I wanted to find, among 12 crystals that contain aluminium, one with a band gap of 3.1 eV give or take 0.1 eV. Each candidate was calculated in turn with revPBE in FLEUR. The crystal structures come from a prior PBEsol relaxation.

These are the candidates and their mean atomic mass, which I already had.

```
candidate      structure  mean atomic mass (u)
ScAl2InO6          P-3m1                    31
AlCu2Pt            I-4m2                    87
Al2Co3Ni3          P-6m2                    51
ScAlO3               R3c                    24
BaAlGeH             P3m1                    59
ScAlIn2O6             R3                    40
Ti3Ta3Al2            R32                    93
GaAlSb2            P-4m2                    85
AlInO3               R3c                    38
Al4Sb3As           I-42m                    69
Al3In3SbAs3P2       P31m                    69
InAlN2              R-3m                    42
```

In earlier results for crystals that contain aluminium, the ones with a higher mean atomic mass mostly had a smaller band gap, which is what I used here.

The first candidate is ScAlO3, and its band gap comes out as 4.8 eV. With the value too high, the next candidate is Al2Co3Ni3, with a higher mean atomic mass (51 u). It yields 0.0 eV. Linearly, the last two results point to a mean atomic mass of about 34 u. The nearest remaining crystal is ScAl2InO6 with 31 u. It comes out at 3.1 eV. So this crystal is the answer, after three runs.